Using HSE06@PBE in GPAW, we look for the pressure that brings the minimum direct gap of Li2S (antifluorite) to 5.98 eV, allowing a tolerance of 0.05 eV. The structures used here had previously been relaxed with PBEsol. Calculations are available only at the following settings: 0, 5, 10, 15 and 20 GPa.

We begin at 0 GPa, where the calculation yields 5.41 eV. A value that is too low at the very end of the range leaves only one direction open. The search accordingly moves to 5 GPa, where the result is 5.98 eV. That result is close enough to the target, so no further runs are needed. In total the search took two runs.